The question is at which pressure the isotopically pure lattice thermal conductivity at 300 K of BAsO4 (I-4) reaches 33.4 W/(m K), within 0.6 W/(m K). Calculations with PBEsol in GPAW 26.7.0 provide the answer. Only the settings 0, 2.5, 5 and 10 GPa can be examined, as the runs are restricted to these values.

A first run at 0 GPa produces 37.2 W/(m K).

With the first run placed at one end of the range of settings and its result too high, the remaining candidates all lay on one side, and the following run, at 5 GPa, gave 34.7 W/(m K).

The straight line connecting the two latest results crosses the target at about 7.6 GPa, and the nearest available choice, 10 GPa, gives 31.6 W/(m K).

Between 5 GPa and 10 GPa, two adjacent settings among those available, the result passes through the target of 33.4 W/(m K) without either one falling within the tolerance. Of these, 5 GPa is closer, at 34.7 W/(m K), and linear interpolation suggests the target would be met at about 7.1 GPa.

A summary of every run described above, listed in chronological order, is provided in the table below.

<table>
<tr><th>pressure (GPa)</th><th>lattice thermal conductivity at 300 K, single isotopes (W/(m K))</th></tr>
<tr><td>0</td><td>37.2</td></tr>
<tr><td>5</td><td>34.7</td></tr>
<tr><td>10</td><td>31.6</td></tr>
</table>